Which of 10 crystals that contain gallium has a volume per atom of 13.7 Å³, within 0.5 Å³? We calculate volume per atom for one candidate at a time, at the PBE level with VASP.

The table below lists the known mean atomic mass of every candidate.

```
candidate     structure  mean atomic mass (u)
Zn6Al3GaO12          Cm                 33.41
Ga5In3N8           P3m1                 50.32
Ga3SbAsP             Cm                 72.80
Pr3Al4Ga4Fe3       Immm                 69.79
GaGeBiSe4         I-4m2                 95.32
Mn3Ga             Fm-3m                 58.63
AlGa3Au4O8        P-3m1                 72.00
GaCu               P3m1                 66.63
MnGa             P4/mmm                 62.33
Ga4P3N            P-4m2                 48.23
```

Within crystals that contain gallium, previous results link a higher mean atomic mass mostly to a larger volume per atom. The next candidate is chosen with this in mind. The calculation for Zn6Al3GaO12 comes first and returns 11.1 Å³. Next is Ga5In3N8, whose mean atomic mass of 50.32 u is higher. Its result is 13.4 Å³. The result matches the target of 13.7 Å³, so this crystal is the one sought.